The target is a Young's modulus of 228.4 GPa, with a tolerance of 10.0 GPa. There are 14 crystals of space group Immm to choose from. Each Young's modulus comes from a PET-OMAD-S calculation in UPET 0.3.1.

Earlier calculations give the volume per atom for every candidate. They are listed here.

| candidate | volume per atom (Å³) |
|---|---|
| TaVB4 | 8.420 |
| Zr2TiN3 | 11.016 |
| WMo3Si8 | 13.298 |
| WGe3O8 | 10.119 |
| Zr3Hf2C2N3 | 11.983 |
| Y2InN3 | 13.750 |
| ZrTi2N3 | 10.185 |
| WSn3O8 | 12.304 |
| YGa2N3 | 11.182 |
| YSc4N5 | 11.790 |
| Rb6Te2Se | 47.104 |
| ScAl6Cu6 | 13.735 |
| WSi3O8 | 8.781 |
| Ti2VC3 | 9.472 |

For crystals of space group Immm, earlier data link volume per atom and Young's modulus in opposite directions. A larger volume per atom mostly comes with a lower Young's modulus. The search follows this link. The first candidate is Zr3Hf2C2N3. Its Young's modulus comes out as 379.0 GPa. This lies above the target. Next is Y2InN3, whose volume per atom is larger, at 13.750 Å³. Its result is 232.6 GPa. This crystal is the one that was searched for.